**Finding a chosen effective electron mass in one of the crystals that contain tungsten**

Goal: find among 11 crystals that contain tungsten one with an effective electron mass of 0.4 mₑ within 0.1 mₑ. Candidates are calculated one after another using PBE in CP2K. The input structures had been relaxed with PBEsol first. Known minimum direct gaps from earlier calculations, listed by candidate:

| candidate | minimum direct gap (eV) |
|---|---|
| BaMgWMoO8 (I-4) | 3.300 |
| WSnO5 (Pmn2_1) | 0.975 |
| K2WO4 (C2/m) | 4.865 |
| Mg3Zn3W2N8 (Pm) | 3.225 |
| MgCdW2O8 (P2) | 3.236 |
| Sr2CaWO6 (Pmmn) | 2.989 |
| Li2WSnS6 (R3) | 0.638 |
| MgZnW2O8 (P2) | 3.177 |
| TiWH2O6 (R3) | 2.501 |
| SrWO4 (I4_1/a) | 4.426 |
| WPbO5 (Pm) | 1.102 |

The search relies on earlier results for crystals that contain tungsten. In these, the effective electron mass is mostly larger where the minimum direct gap is larger.

1. The search starts with Mg3Zn3W2N8, which gives 1.0 mₑ.
2. The value is too high, so the search moves to a smaller minimum direct gap. TiWH2O6 has 2.501 eV, and its result is 0.7 mₑ.
3. Too high. So the next pick has a smaller minimum direct gap. WPbO5, with 1.102 eV, gives 0.4 mₑ.

This is the crystal the search was for. The search ends.